The aim here is to find the thickness of a film with (10-10) faces at which the ionisation energy of ZnSe (wurtzite) reaches 6.311 eV within 0.001 eV, using HSE06@PBE calculations in GPAW. The calculations start from structures that had already been relaxed with PBEsol. Runs are available at 3.4, 6.9, 10.3 and 13.8 Å and at no other settings, which means the setting in question can only be one of these.

The initial run is made at 13.8 Å and gives 6.308 eV. With the first run placed at an extreme setting and its result too low, the remaining choices all lay on one side of it. The search therefore continued with 10.3 Å, and the result there was 6.311 eV. Since the value is within the tolerance, the search ends at this run, having used two runs in total.